The aim is to find the biaxial strain in the (100) plane at which HfPtSe4 (C2/m) has a density of 8.02 g/cm³, within 0.02 g/cm³. Each run is a rev-vdW-DF2 calculation in VASP. No settings other than -2, -1, 0, +1 and +2 % can be run.

The search begins at 0 %, which gives 8.12 g/cm³.

Stretching a crystal usually lowers its density. With the value too high, +2 % is the next setting, and it yields 7.98 g/cm³.

The last two results, joined by a straight line, reach the target at about +1.4 %. At +1 %, the nearest available setting, the result is 8.03 g/cm³.

This matches the target within tolerance. Three runs in total.